Selecting from crystals of space group Pmn2_1 by minimum direct gap

The question is which of 9 crystals of space group Pmn2_1 has a minimum direct gap of 1.50 eV, within 0.09 eV. The minimum direct gap is calculated for one candidate at a time with PBEsol in VASP 6.6.1.

Each candidate's volume per atom, known from earlier calculations, appears in the following table.

| candidate | volume per atom (Å³) |
|---|---|
| MgCdSe2 | 27.16 |
| YNbO4 | 12.53 |
| ZrHfO4 | 12.53 |
| FeSbI | 21.17 |
| Sn2SeS | 24.81 |
| MgCdGe2O6 | 9.87 |
| Mg2SeS | 24.24 |
| In2SbCl | 28.74 |
| MgZn2S3 | 20.28 |

Among crystals of space group Pmn2_1, a larger volume per atom has mostly gone with a smaller minimum direct gap in earlier results. The choice of candidates follows this trend.

First in line is FeSbI, whose minimum direct gap is 0.41 eV.

Too low. Next comes YNbO4, whose volume per atom is smaller, at 12.53 Å³, and its result is 2.72 eV.

With the result too high, MgZn2S3 is chosen for its larger volume per atom of 20.28 Å³. It yields 2.34 eV.

Based on the results so far and the selection rule, the crystal sought should have a volume per atom between 20.28 Å³ and 21.17 Å³. None of the candidates not yet tried lies there, so the search closes after three runs without a match. The closest computed value belonged to MgZn2S3: 2.34 eV.